Which of these 12 crystals of the Cu3Au type has a bulk modulus of 200.1 GPa, within 10.0 GPa? The bulk modulus is calculated with PBEsol in VASP, one candidate at a time. The volume per atom of each candidate comes from earlier calculations and is collected in the following table.

```
candidate,volume per atom (Å³)
VZn3,13.35
Ni3Cu,10.59
CoIr3,13.17
LiGa3,15.92
La3Pb,31.01
NiAg3,15.03
TaPd3,15.01
Al3Ag,16.41
Mn3Sb,13.27
VIr3,13.68
TaIr3,14.66
Co3Mo,11.09
```

In earlier results for crystals of the Cu3Au type, the ones with a larger volume per atom mostly had a lower bulk modulus. This serves as a guide for the search.

Starting with VZn3, the calculation gives 134.7 GPa.

That is below the target. Next comes Ni3Cu, with a smaller volume per atom of 10.59 Å³, and it gives 210.9 GPa.

Drawing a straight line through the two latest results, the target should lie near a volume per atom of 10.98 Å³. The closest remaining candidate is Co3Mo (11.09 Å³), which yields 287.9 GPa.

The result for Co3Mo moved away from the target, against the rule of thumb, so the volume per atom is not all that counts. The search goes on. Since the result is above the target, a crystal with a larger volume per atom comes next. Mn3Sb, at 13.27 Å³, gives 196.7 GPa.

This is the crystal that was being looked for, so the search ends here.